From a pool of 10 crystals that contain sulfur, one candidate at a time is calculated with LDA in VASP 6.6.1, with the goal of finding a mean nearest-neighbour distance of 2.54 Å to within 0.02 Å.

Known values of the mean atomic mass for all candidates are summarised as follows.

| candidate | structure | mean atomic mass (u) |
|---|---|---|
| NaBiSeS | I4_1md | 85.8 |
| CdFeSb2S2 | Pm | 79.3 |
| In2S3 | I4_1/amd | 65.2 |
| ZrS2 | CdI2 type | 51.8 |
| Zn5TeS4 | I-4m2 | 58.3 |
| Pb4Te3S | Pm-3m | 155.5 |
| Pb2SeS | C2/c | 131.4 |
| WMoS4 | P-6m2 | 68.0 |
| MgZnCd4Se5S | Pm | 80.5 |
| GaIn3Se3S | P3m1 | 85.4 |

Earlier results for crystals that contain sulfur indicate that those with a higher mean atomic mass mostly also have a larger mean nearest-neighbour distance, and this trend guides the choice of candidates.

1. We begin with Pb2SeS, for which the mean nearest-neighbour distance is 2.96 Å.
2. The result is above the target, so MgZnCd4Se5S, with a lower mean atomic mass of 80.5 u, is calculated next and gives 2.50 Å.
3. Joining the two most recent results with a straight line indicates a mean atomic mass of roughly 84.9 u. GaIn3Se3S, at 85.4 u, is the closest remaining choice and returns 2.55 Å.

The result agrees with 2.54 Å within the tolerance, so this crystal is the one sought.